### Density of TaNbCo8Mo2 (P3m1) as a function of strain along [1-100] under uniaxial stress

The aim was to find the strain along [1-100] under uniaxial stress for which the density of TaNbCo8Mo2 (P3m1) equals 10.401 g/cm³ within 0.006 g/cm³. All runs used MACE-MPA-0 in MACE. Calculations are available only at the following settings: -1, 0, +1 and +2 %.

The search started at 0 % with a result of 10.368 g/cm³. It is known that stretching a crystal usually lowers its density. As the value so far was too low, the search moved to −1 %, where the result was 10.405 g/cm³. This agrees with the target of 10.401 g/cm³ within the tolerance, and the search ends after two runs. The exact target of 10.401 g/cm³ corresponds, by interpolation between the runs, to about −0.89 %.